The task is to find the shear strain between [1-100] and [0001] for which the band gap of ScAlInN3 (P3m1) equals 0.869 eV, allowing 0.008 eV. Runs are done with PBE in Quantum ESPRESSO. Possible settings for the runs: 0, +1.8, +3.6 and +5.4 % only.

First run at 0 %: 1.026 eV. An end setting was used first and its value is too high. Only one side is left to search, and +3.6 % comes next, with 0.918 eV.

A straight line through the last two runs reaches the target at about +5.2 %. Nearest available setting is +5.4 %, which gives 0.871 eV. Inside the tolerance, so search finished. Total: three runs.

The table below gives every run, in the order carried out.

| strain (%) | band gap (eV) |
|---|---|
| 0 | 1.026 |
| 3.6 | 0.918 |
| 5.4 | 0.871 |